**Biaxial strain in the (001) plane and the mean nearest-neighbour distance of RuSb2 (Pnnm)**

The task is to locate the biaxial strain in the (001) plane for which the mean nearest-neighbour distance of RuSb2 (Pnnm) equals 2.66 Å, with a tolerance of 0.01 Å. All runs use TPSS in VASP. Because the runs were restricted to -2, -1, 0, +1 and +2 %, intermediate settings are not considered here.

At 0 %, the initial calculation yields 2.63 Å. Given that stretching a crystal usually moves its atoms apart, and that the present value is too low, the setting +2 % follows. Its result is 2.69 Å. According to a linear estimate from the last two runs, the target lies at about +1.0 %. A run at the nearest available setting, +1 %, gives 2.66 Å. In total three runs were needed, as this result falls within the tolerance.